Our task is to find, among 16 crystals that contain phosphorus, a crystal whose bulk modulus is 170.7 GPa, within 5.0 GPa. We use SevenNet-0 in SevenNet 0.13.0 and calculate one candidate after another.

Here is the mean nearest-neighbour distance for each candidate, as found in earlier calculations:

```
candidate          mean nearest-neighbour distance (Å)
AlB2AsP2 (I-4m2)                                2.0827
EuFe2AsP (I4mm)                                 2.4075
TaPO4 (Cmmm)                                    1.7883
AlGa4P4N (Cm)                                   2.2338
Al5SbP2N2 (R3m)                                 2.1074
EuScMn4P4 (P2/m)                                2.3691
Ga2SbP (P-4m2)                                  2.4753
Al2Ga3InP6 (P3m1)                               2.3925
LiNi6P4 (P-6m2)                                 2.2927
In4AsP3 (Cm)                                    2.5825
AlGa2P2N (Imm2)                                 2.1784
Ca3PF3 (Pm-3m)                                  2.6663
TaNbP2 (P-3m1)                                  2.5264
NbAsP (Cm)                                      2.5223
Li3LaAsP (P3m1)                                 2.6612
LaGdP2O8 (I-4m2)                                1.7046
```

Earlier results for crystals that contain phosphorus show that those with a larger mean nearest-neighbour distance mostly have a lower bulk modulus. We use this to guide our choice.

Our first candidate, TaPO4, gives 279.6 GPa.

To bring the value down, we go to a crystal with a larger mean nearest-neighbour distance: LiNi6P4, at 2.2927 Å. This gives 173.8 GPa.

This crystal matches the target of 170.7 GPa, so we are done after two runs.